Screening crystals of space group P-6m2 for a target bulk modulus

The question is which of 8 crystals of space group P-6m2 has a bulk modulus of 327.2 GPa, within 10.0 GPa. The bulk modulus is calculated with PBEsol in the unnamed code, one candidate after the other.

For each candidate, the mean nearest-neighbour distance is known from earlier calculations. The table shows these values.

```
candidate     mean nearest-neighbour distance (Å)
Zr2W3N5                                    2.1815
Mg2BrCl3                                   2.4431
Al3Cd                                      2.8455
AlGaIn2Sn8P4                               2.8028
Y2Sc2Si3                                   2.6223
Ni2SbAs                                    2.4545
Ta3VN4                                     2.1665
W2SiB                                      2.3305
```

Earlier results for crystals of space group P-6m2 show that those with a larger mean nearest-neighbour distance mostly have a lower bulk modulus. This guides the choice. Candidate 1 is Ta3VN4, with a result of 354.4 GPa. Above the target, so we move to a larger mean nearest-neighbour distance. Zr2W3N5 has 2.1815 Å and gives 326.2 GPa. This is the one that was looked for. The search stops after two runs.